Matching a target maximum zone-centre phonon frequency without LO shift within crystals that contain indium

I search 11 crystals that contain indium for a maximum zone-centre phonon frequency without LO shift of 597.9 cm⁻¹, within 20.0 cm⁻¹, calculating each candidate in turn with PET-OMat-S in UPET 0.3.1. For every candidate, the mean atomic mass is known in advance and given below.

```
candidate     structure  mean atomic mass (u)
InCuAu2Sn2         Immm                134.95
YSc2InN4           P2/m                 43.71
Ga3In2Sb3As2         Cm                 95.39
Y2AlInN4          P-4m2                 46.96
InCuSeS              Cc                 72.35
In2TlP3           I-4m2                 87.82
Cr3In2             R-3m                 77.13
La2Ga5In5Co       I-4m2                 96.88
In3BAs2P2            Pm                 70.88
In4Au3Sn           P4mm                146.11
In4CuAg3           Pmm2                105.80
```

In earlier results for crystals that contain indium, the maximum zone-centre phonon frequency without LO shift mostly went down when the mean atomic mass went up. This guides the search.

1. For In3BAs2P2, the first candidate, the maximum zone-centre phonon frequency without LO shift comes out as 550.6 cm⁻¹.
2. Too low, so I move to a lower mean atomic mass and pick Y2AlInN4 (46.96 u). The result is 602.0 cm⁻¹.

The result lies within the tolerance, so this crystal is the one sought.